Using PBEsol in Quantum ESPRESSO, runs at several settings of the thickness of a film with (10-10) faces are made until the ionisation energy of InAs (wurtzite) lies within 0.01 eV of 5.06 eV. Calculations are available only at 3.7, 7.4, 11.2 and 14.9 Å.

At 14.9 Å, the first run yields 4.85 eV. With the extreme setting already giving too low a value, only settings in one direction are left to test. Next is 11.2 Å, with a result of 4.87 eV.

This step was in the right direction but too short. Continuing to 3.7 Å gives 5.06 eV. The result lies within the tolerance, so the search stops here.

The complete sequence of runs described above is given in the following table.

| thickness (Å) | ionisation energy (eV) |
|---|---|
| 14.9 | 4.85 |
| 11.2 | 4.87 |
| 3.7 | 5.06 |